# Biaxial strain in the (001) plane required for a target mean nearest-neighbour distance in HfWO4 (Cmmm)

This search determines the biaxial strain in the (001) plane that gives HfWO4 (Cmmm) a mean nearest-neighbour distance of 2.0599 Å within 0.0006 Å. Each run is a BLYP calculation in VASP. The available settings are limited to -1.5, -1, -0.5 and 0 %.

The first run, at -1.5 %, gives 2.0520 Å. The last result is too low. Given that stretching a crystal usually moves its atoms apart, the search moves to -1 %. This setting yields 2.0560 Å.

A straight line through the last two runs reaches the target at about -0.51 %. The nearest available setting is -0.5 %, which gives 2.0600 Å. With this result the target of 2.0599 Å is met within the tolerance, after three runs in total.